This problem asks for the biaxial strain in the (001) plane that brings the volume per atom of CoPtW2P2 (Pmn2_1) to 13.19 Å³, within 0.01 Å³. Each run is a PET-MAD-S 1.6 calculation in UPET 0.3.1. Calculations can be carried out only at the following settings: -1.5, -1, -0.5 and 0 %.

The first run, at 0 %, gives 13.26 Å³. With the value too high, the choice of the next setting follows from physics: stretching a crystal usually gives it more volume. The run at -1 % gives 13.12 Å³.

Drawing a straight line through the last two points puts the target near -0.50 %. The next run is therefore made at -0.5 %, the nearest available setting, and gives 13.19 Å³. The target is thus met within the tolerance, and the search concludes after three runs.

For reference, all runs are collected in the following table in the sequence in which they were made.

```
strain (%)  volume per atom (Å³)
0                          13.26
-1                         13.12
-0.5                       13.19
```